# Searching among crystals of two elements for a crystal with a chosen volume per atom

Target for this search: a volume per atom of 26.93 Å³, within 0.70 Å³, among 10 crystals of two elements. Candidates are calculated in turn with r2SCAN+D3(BJ)-ATM in the unnamed code. Each candidate comes with a known mean atomic mass, listed here.

| candidate | structure | mean atomic mass (u) |
|---|---|---|
| Si3N4 | Fd-3m | 20.04 |
| Ta2Se5 | Cmmm | 108.11 |
| PtRu2 | Immm | 132.41 |
| Li13Sn5 | P-3m1 | 37.99 |
| C5Br4 | P2_1/c | 42.19 |
| BN | zinc blende | 12.41 |
| SrGa2 | P6/mmm | 75.69 |
| V2O5 | C2/m | 25.98 |
| HgO | P3_221 | 108.29 |
| ZrAs | rock salt | 83.07 |

For crystals of two elements, earlier results indicate that volume per atom is mostly larger where mean atomic mass is higher. The search uses this to pick candidates. The search begins with Li13Sn5, which gives 17.46 Å³. Too low. Next is Ta2Se5, whose mean atomic mass of 108.11 u is higher, with a result of 28.02 Å³. Since the result is above the target, ZrAs is chosen next for its lower mean atomic mass of 83.07 u. Its result is 20.13 Å³. Closest so far is Ta2Se5, at 28.02 Å³. Based on the results and the search rule, the wanted mean atomic mass lies between 83.07 u and 108.11 u, but none of the candidates still untried falls there. The search is therefore closed without a match.